## Searching crystals that contain indium for a target minimum optical phonon frequency

The task is to find, among 11 crystals that contain indium, a crystal with a minimum optical phonon frequency of 45 cm⁻¹, to within 4 cm⁻¹. Each candidate is calculated separately with MACE-MPA-0+D3(BJ) in MACE.

The mean atomic mass needs no new calculation. Its values for all candidates are:

| candidate | structure | mean atomic mass (u) |
|---|---|---|
| Ga2InSb2As | Cm | 95.5 |
| ScIn3N4 | Pm-3m | 55.7 |
| YScInN3 | P3m1 | 48.5 |
| ZnIn6SiN8 | Pm | 55.9 |
| LiInSn2O6 | Pmm2 | 45.5 |
| Sc5InN6 | C2/m | 35.3 |
| InSbTeSe2 | R3m | 104.4 |
| AlGa2InO6 | R3 | 37.7 |
| InGeTe3 | R-3 | 114.0 |
| InSbTe2Se | R3m | 114.2 |
| Al3InO6 | R-3 | 29.2 |

Within crystals that contain indium, earlier results show that the minimum optical phonon frequency is mostly lower when the mean atomic mass is higher. Candidates are chosen with this in mind.

For ZnIn6SiN8, the first candidate, the calculation gives 61 cm⁻¹.

Since the value is above the target, the next choice is InSbTeSe2, whose mean atomic mass is higher at 104.4 u. The result is 43 cm⁻¹.

This crystal is the one that was looked for, and the search ends.